### Finding the pressure that gives In2SbAs (P-6m2) the wanted lattice parameter a

The question here is at which pressure the lattice parameter a of In2SbAs (P-6m2) reaches 4.011 Å, within 0.005 Å. I answer it with calculations using PBEsol in VASP 6.6.1. Runs are possible only at the following settings: 0, 1, 2, 3 and 4 GPa.

Starting at 0 GPa, the calculation gives 4.040 Å. So far the result is too high. It is known that pressure usually shortens the lattice parameters. That points to 2 GPa as the next setting, and it gives 3.989 Å.

The straight line through the two latest points crosses the target at roughly 1.1 GPa. At 1 GPa, the nearest setting, the value is 4.014 Å. The target of 4.011 Å is now met within the tolerance, so the search ends after three runs.